Task: find which of 10 crystals that contain sulfur had a mean nearest-neighbour distance of 2.386 Å, within 0.005 Å. The mean nearest-neighbour distance was calculated with PBE+D3(BJ) in the unnamed code, one candidate at a time. Before the runs, the mean atomic mass of all candidates was available, as follows.

```
candidate   structure  mean atomic mass (u)
PtSnSeS3         P3m1                    81
NbMoSe2S2        P3m1                    68
GeSO           P4/nmm                    40
MoTeS             R3m                    85
ReSnS4          P-6m2                    72
PtTeS              Cm                   118
VSeS            P-3m1                    54
WSeS           P6_3mc                    98
VWMo2S8         P-6m2                    57
In6TeSe2S3         Cm                    89
```

For crystals that contain sulfur, earlier results showed mean atomic mass and mean nearest-neighbour distance rising together: where the mean atomic mass was higher, the mean nearest-neighbour distance was mostly larger as well. The candidates were chosen accordingly. First candidate: WSeS. Its mean nearest-neighbour distance came out as 2.451 Å. The last result was above the target. Next was PtSnSeS3, chosen for its lower mean atomic mass of 81 u, and it gave 2.512 Å. For PtSnSeS3, the result moved away from the target, against the expected trend. The mean atomic mass alone did not settle it. The search was continued. Since the value was too high, the next candidate needed a lower mean atomic mass. VSeS, at 54 u, was run and gave 2.384 Å. That matched the target of 2.386 Å within the tolerance, and the search among crystals stopped here.